The question here is which biaxial strain in the (10-10) plane gives AlGa2N3 (P6_3mc) a mean nearest-neighbour distance of 1.9232 Å, within 0.0010 Å. I calculated it with MACE-MPA-0 in MACE. Runs are possible at -3, -2, -1 and 0 % and at no other settings.

The first run, at 0 %, gives 1.9335 Å. The result so far is too high. Since stretching a crystal usually moves its atoms apart, I moved to -1 %, which gives 1.9232 Å. The target of 1.9232 Å is met within the tolerance, and the search stops.